### Share of As replaced by N needed for the target lattice parameter a of GaAs (zinc blende)

At which share of As replaced by N does the lattice parameter a of GaAs (zinc blende) come to 4.81 Å, within 0.06 Å? We answer this with PET-OMAD-S calculations in UPET 0.3.1. Calculations can be run at 0, 25, 50, 75 and 100 % and at no other settings.

The first run, at 25 %, gives 5.37 Å.

This is too high, and one run does not show which way to go, so a second run follows at 75 %. It gives 4.80 Å.

This is close enough to the target, and the search ends after two runs.

Between the runs, linear interpolation places exactly 4.81 Å at about 74.1 %.